Our goal is to find, among 13 crystals of space group I4_1md that contain silicon, a crystal with a density of 4.613 g/cm³, to within 0.200 g/cm³. The density is calculated with r2SCAN in VASP 6.6.1, one candidate at a time. Here is the mean atomic mass of each candidate, known before the search starts.

```
candidate	mean atomic mass (u)
LaAlSi	65
LaPtSi	121
W2Si3Ge	87
TiSiO4	23
WSiO4	46
SiCO4	17
LaNiSi	75
SiPbO4	50
SnSiO4	35
VSiO4	24
HfSiO4	45
SiGeO4	27
NbSiO4	31
```

Earlier results give a useful rule for crystals of space group I4_1md that contain silicon: where the mean atomic mass is higher, the density is mostly higher as well. We let this guide the choice. Starting with HfSiO4, the density is 7.403 g/cm³. Too high. SiCO4, whose mean atomic mass is 17 u, is lower in mean atomic mass and gives 3.046 g/cm³. From the last two results, a straight line says we need a mean atomic mass of roughly 27 u. Among the remaining crystals, SiGeO4 is nearest with 27 u. Its result is 5.323 g/cm³. If we draw a straight line through the last two points, the target sits near a mean atomic mass of 24 u. The nearest remaining candidate is VSiO4, at 24 u, which gives 4.518 g/cm³. This is the one, so we stop the search here.